Task: set the pressure so that the lattice parameter c of Cu6SeS5 (P3m1) is 16.49 Å, within 0.02 Å. Method: PBE. Program: the unnamed code. Only the settings 0, 1.5, 3 and 4.5 GPa can be computed.

The search starts at 1.5 GPa. The result is 16.61 Å. The value so far is too high. Since pressure usually shortens the lattice parameters, the next setting is 4.5 GPa. It gives 16.41 Å. The last two runs define a straight line. It meets the target near 3.3 GPa. The closest setting is 3 GPa, which gives 16.50 Å. This is close enough. The search stops.